Crystals of space group R-3m that contain nitrogen screened by maximum zone-centre phonon frequency without LO shift

The task is to find, among 8 crystals of space group R-3m that contain nitrogen, one with a maximum zone-centre phonon frequency without LO shift of 673.9 cm⁻¹, within 8.0 cm⁻¹. Candidates are calculated one after another with SevenNet-0+D3(BJ) in SevenNet.

The mean atomic mass of each candidate is already known and is listed below.

\begin{tabular}{lr}
\hline
candidate & mean atomic mass (u) \\
\hline
Y6ScInN8 & 50.33 \\
ScGaN2 & 35.67 \\
ScAl6InN8 & 27.11 \\
ScAlN2 & 24.99 \\
Sc4AlN5 & 27.68 \\
ScGa6InN8 & 43.14 \\
ZrRuN2 & 55.08 \\
ScInN2 & 46.95 \\
\hline
\end{tabular}

Among crystals of space group R-3m that contain nitrogen, a higher mean atomic mass has mostly gone with a lower maximum zone-centre phonon frequency without LO shift in earlier results. This guides which candidate to try next.

We start with Y6ScInN8, which gives 565.9 cm⁻¹. The value is too low. ScGa6InN8, whose mean atomic mass is lower at 43.14 u, comes next and gives 655.5 cm⁻¹. The result lies below the target, so we pick ScGaN2, whose mean atomic mass of 35.67 u is lower. Its result is 674.6 cm⁻¹. This crystal meets the target within the tolerance, and no further candidates need to be checked.